Picking out one of the point defects in crystals that contain zirconium by its defect formation energy

We are looking for a crystal among 13 point defects in crystals that contain zirconium whose defect formation energy is 3.588 eV to within 0.300 eV. The defect formation energy is calculated for one candidate after another, using PBEsol in VASP 6.6.1.

The table below lists the maximum shift of a host atom for each candidate, taken from earlier calculations.

| candidate | crystal structure | defect | max. shift of a host atom (Å) |
|---|---|---|---|
| Zr2CO | R-3m | C vacancy, cell of 27 atoms | 0.064 |
| Zr3Ta3Al2C4 | P-3m1 | Ta vacancy (6-fold site), cell of 35 atoms | 0.094 |
| ZrB2 | P6/mmm | N interstitial, cell of 25 atoms | 0.436 |
| ZrAl3 | I4/mmm | Zr-on-Al antisite (site 2 of 3), cell of 32 atoms | 0.055 |
| ZrHf3O8 | P1 | Hf vacancy (site 1 of 3), cell of 35 atoms | 0.643 |
| ZrTaC2 | P4/mmm | O interstitial, cell of 33 atoms | 0.389 |
| Zr2HfTiO8 | I-4 | Hf-on-Zr antisite (4-fold site), cell of 24 atoms | 0.016 |
| ZrTiPd2Si4 | Pm | Zr-on-Pd antisite (7-fold site), cell of 32 atoms | 0.127 |
| ZrSiTe | P4/nmm | Zr vacancy, cell of 23 atoms | 0.133 |
| ZrTi3Si8 | Cm | Ti vacancy (site 1 of 2), cell of 23 atoms | 0.143 |
| Zr2Hf2N3 | R3m | Zr-on-Hf antisite (site 1 of 2), cell of 28 atoms | 0.019 |
| Zr3HfO8 | Amm2 | Li interstitial, cell of 25 atoms | 0.262 |
| ZrHfO4 | I4_1/a | Zr-on-Hf antisite, cell of 24 atoms | 0.018 |

Earlier results for point defects in crystals that contain zirconium show that those with a larger maximum shift of a host atom mostly have a higher defect formation energy. We used this to guide our choice of candidates.

Our first choice is the Zr-on-Pd antisite in ZrTiPd2Si4, with a calculated defect formation energy of −0.568 eV. This is too low, so we next take a crystal with a larger maximum shift of a host atom: the Li interstitial in Zr3HfO8, whose maximum shift of a host atom is 0.262 Å. It gives 1.670 eV. The last two results define a straight line, which meets the target at a maximum shift of a host atom of about 0.378 Å. Of the remaining candidates, the O interstitial in ZrTaC2 with 0.389 Å is nearest to this, and it gives 1.103 eV. Against the rule of thumb, the O interstitial in ZrTaC2 takes us further from the target. The maximum shift of a host atom is clearly not the whole story, but the search goes on. Since we are below the target, we look for a larger maximum shift of a host atom. For the N interstitial in ZrB2 it is 0.436 Å, and the result is 3.394 eV. This is the crystal we were looking for, so the search ends here after four runs.